We want the biaxial strain in the (111) plane at which the lattice thermal conductivity at 300 K of CaS (rock salt) comes to 24.66 W/(m K), give or take 0.30 W/(m K). Calculations with PET-OMat-S in UPET should tell us. The settings available for runs are -0.8, 0, +0.8 and +1.6 %, and only those.

We start at 0 % and get 22.69 W/(m K). This falls short of the target, but from one run the direction is unclear. A run at +1.6 % gives 18.22 W/(m K). From the last two runs, a linear estimate lands at about −0.71 %. The closest setting we can use is −0.8 %. Result: 24.58 W/(m K). Close enough to the target of 24.66 W/(m K), so we are done after three runs.

The table below lists every run from this memo in the order it was carried out.

<table>
<tr><th>strain (%)</th><th>lattice thermal conductivity at 300 K (W/(m K))</th></tr>
<tr><td>0</td><td>22.69</td></tr>
<tr><td>1.6</td><td>18.22</td></tr>
<tr><td>−0.8</td><td>24.58</td></tr>
</table>